Which of 9 films with (311) faces had an electron affinity of 1.52 eV, within 0.10 eV? We calculated one candidate after another with PBEsol in Quantum ESPRESSO 7.5. The band gap of each candidate was known from earlier calculations:

```
candidate,crystal structure,film,band gap (eV)
Li9CuO5(311),–,"14 Å, Cu at the surface",1.93
Sn(311),diamond,"11.8 Å, H-capped",0.52
Li2O(311),antifluorite,18.0 Å,2.75
Na2Te(311),antifluorite,8.7 Å,1.36
CaCl2(311),fluorite,10.0 Å,5.14
SrF2(311),fluorite,10.4 Å,5.47
NaLi9O5(311),–,"14 Å, Na at the surface",1.55
Si(311),diamond,"9.8 Å, H-capped",1.18
Li9AgO5(311),–,"14 Å, Ag at the surface",1.09
```

Among films with (311) faces, earlier results had shown that the electron affinity was mostly smaller where the band gap was larger. We used this to pick candidates. First, Na2Te(311) was calculated and gave 2.53 eV. To bring the value down, we picked Li2O(311), with a larger band gap of 2.75 eV, and obtained 1.48 eV. Li2O(311) met the target with 1.48 eV, after two runs.